### RuSi (P2_13): mean nearest-neighbour distance against biaxial strain in the (110) plane

Which biaxial strain in the (110) plane brings the mean nearest-neighbour distance of RuSi (P2_13) to 2.410 Å, within 0.001 Å? MACE-MPA-0 calculations in MACE give the answer. Calculations can be done at -0.75, 0, +0.75 and +1.5 % and at no other settings.

The search starts at 0 %, which gives 2.408 Å. That is too low, and one run does not show which way to go, so a second run follows at -0.75 %: 2.410 Å. With this result inside the tolerance, the search is complete.